### Reaching a wanted minimum direct gap in V2MoO8 (Cmm2): a scan of the biaxial strain in the (001) plane

The aim is to find the biaxial strain in the (001) plane at which the minimum direct gap of V2MoO8 (Cmm2) reaches 2.673 eV, within 0.020 eV. Calculations with GLLB-SC in GPAW are used to answer this. All structures used here had first been relaxed with r2SCAN. The choice is limited to -2, -1, 0, +1 and +2 %, because runs were possible only at these settings.

The first run, at 0 %, gives 2.761 eV. This is too high, and one run does not show which way to go, so a second run is made at −2 %. It gives 2.997 eV. A straight line through the last two runs reaches the target at about +0.7 %. The nearest available setting is +1 %, which gives 2.661 eV. The result lies close enough to 2.673 eV to count as a match, and the search stopped here.

The runs described so far are summarised below in the order in which they were made.

```
strain (%)  minimum direct gap (eV)
0                             2.761
−2                            2.997
1                             2.661
```